At which thickness of a film with (110) faces does the electron affinity of ZnTe (zinc blende) reach 3.453 eV, within 0.030 eV? We answer this with PBEsol calculations in VASP 6.6.1. Keep in mind that runs can be done at 4.3, 8.6, 12.9 and 17.2 Å and nowhere in between.

The first run, at 8.6 Å, gives 3.318 eV. Too low. To learn which way to move, we run a second time at 4.3 Å and get 3.033 eV. Since the result got worse, the next run goes the other way, to 12.9 Å, which gives 3.460 eV. This meets the target within the tolerance, and the search ends.